### SiP (single layer): finding the biaxial strain in its plane that gives the wanted film height

Goal for SiP (single layer): find the biaxial strain in its plane that gives a film height of 4.79 Å, to within 0.01 Å. Runs are done in VASP at the PBEsol level. Calculations are limited to -2, -1, 0, +1 and +2 %.

Beginning with 0 %, the value comes out at 4.75 Å. Too low so far, and one run does not show which way to go. A second run at +1 % gives 4.70 Å.

The last two runs, joined by a straight line, put the target near −0.8 %. Next is −1 %, the nearest available, with 4.79 Å. This meets the target of 4.79 Å. Search ends.